### Searching crystals of three elements for a wanted longitudinal speed of sound

Among 10 crystals of three elements, the aim is one with a longitudinal speed of sound of 10.2 km/s, within 0.2 km/s. Candidates are calculated one after another with MACE-MPA-0 in MACE.

Previous calculations provide the mean nearest-neighbour distance for all candidates, as follows:

```
candidate  structure  mean nearest-neighbour distance (Å)
NaCdSi        P4/nmm                               2.8924
Zr5WN6          C2/m                               2.2535
ZrV3N4         Pm-3m                               2.1349
Al2CoRu         P4mm                               2.5326
ZrHfZn          I4mm                               2.9094
MgSiAs2       Pna2_1                               2.4435
La3ScO6           R3                               2.2427
MgCd3Cu8       P-4m2                               2.6343
GdPtSn2       P4/mmm                               3.1720
TiSiO4        I4_1md                               1.8062
```

Among crystals of three elements, a larger mean nearest-neighbour distance has mostly gone with a lower longitudinal speed of sound in earlier results. That guided the choice here.

The search begins with MgSiAs2, whose longitudinal speed of sound is 5.3 km/s. Since the value is too low, the next choice is TiSiO4, whose mean nearest-neighbour distance is smaller at 1.8062 Å. The result is 10.2 km/s. This is the crystal I was looking for, so the search ends here.